This section asks what biaxial strain in the (10-10) plane brings the in-plane stress of Sc2InN3 (P-3m1) to 4.010 GPa. A tolerance of 0.800 GPa applies, and the calculations use PET-OMAD-S in UPET 0.3.1. No settings other than -2, -1, +1 and +2 % can be run.

At -2 %, the first calculation gives -8.870 GPa. Because more stretching needs more tensile stress, the search can respond to a value that is too low in a definite way. It continues with +1 %. That run gives 3.820 GPa. The target of 4.010 GPa is thus met within the tolerance. The search ends after two runs.